Out of 8 crystals that contain silicon, the search looks for one with a minimum direct gap of 5.07 eV ± 0.20 eV. Each candidate is calculated in turn with rSCAN in GPAW 26.7.0. Structural relaxation was carried out separately, with r2SCAN, before the properties were computed.

The candidates and their known mean atomic mass are as follows.

```
candidate      structure  mean atomic mass (u)
Si3SnC2             P321                    38
Hf4SiGeSn2O16      P-4m2                    55
CdCu2SiSe4         I-42m                    73
SiO2                Pccn                    20
SiGe2               P3m1                    58
SrGaSiH             P3m1                    47
SiGe7                 Cm                    67
ZrSi3O8             Fmm2                    25
```

The search draws on a tendency seen in earlier results for crystals that contain silicon, where those with a higher mean atomic mass mostly have a smaller minimum direct gap.

The search starts with SrGaSiH, which gives 1.47 eV. Too low, so the search moves to a lower mean atomic mass. SiO2, with 20 u, gives 6.36 eV. The straight line through the two most recent results reaches the target at a mean atomic mass of about 27 u. ZrSi3O8, whose mean atomic mass of 25 u is nearest, yields 5.42 eV. To bring the result down, a crystal with a higher mean atomic mass is chosen, namely Si3SnC2 at 38 u, and it yields 1.60 eV. After four runs, the search is complete and has not found the wanted crystal. The interval from 25 u to 38 u is where its mean atomic mass is expected to lie, judging by the results so far and the search rule, yet no remaining candidate falls inside it. The value closest to the aim of 5.07 eV was 5.42 eV, obtained for ZrSi3O8.